For GaN (zinc blende), we want the pressure at which its minimum direct gap equals 3.27 eV within 0.02 eV. Runs with HSE06@PBE in GPAW settle this. Before these calculations, the structures were relaxed with a different method, PBEsol. Calculations were possible only at 0, 2, 4, 6 and 8 GPa.

Our first run is at 2 GPa, and it comes out at 3.11 eV. Since the value is too low and one run leaves the direction open, we add a run at 4 GPa, giving 3.18 eV. From the last two runs, a linear estimate gives about 6.6 GPa. We take the nearest available setting, 6 GPa, and obtain 3.26 eV. The result is within the tolerance, so the search is complete after three runs in total.